This search runs through 11 crystals that contain indium, one calculation at a time, until one has a band gap of 0.36 eV, within 0.08 eV. All calculations use r2SCAN in VASP 6.6.1. These calculations start from structures that had already been relaxed, using PBEsol rather than the method applied here.

To guide the choice, the table below gives the mean atomic mass of each candidate, which is known in advance.

```
candidate                  mean atomic mass (u)
Al2GaInO6 (P-3m1)                         33.45
In4Au (I4_1/a)                           131.25
ZnIn2S4 (spinel)                          60.47
InCoO3 (cubic perovskite)                 44.35
GaInHgTe4 (Aem2)                         127.93
InAu2Pd3Sn2 (Pmm2)                       133.18
In4As2PN (P-42m)                          81.76
AlIn4Sb5 (R3m)                           109.51
InAgO2 (P6_3/mmc)                         63.67
InB5N6 (Cm)                               21.08
In2AsN (Pm)                               79.64
```

Among crystals that contain indium, a higher mean atomic mass has mostly gone together with a smaller band gap in earlier results, and the search makes use of this.

Starting with In4Au, we find a band gap of 0.00 eV.

Since the value falls short, the search moves to AlIn4Sb5, whose mean atomic mass of 109.51 u is lower. It gives 0.41 eV.

This is close enough to the target of 0.36 eV, so this crystal is the one the search was looking for, found after two runs.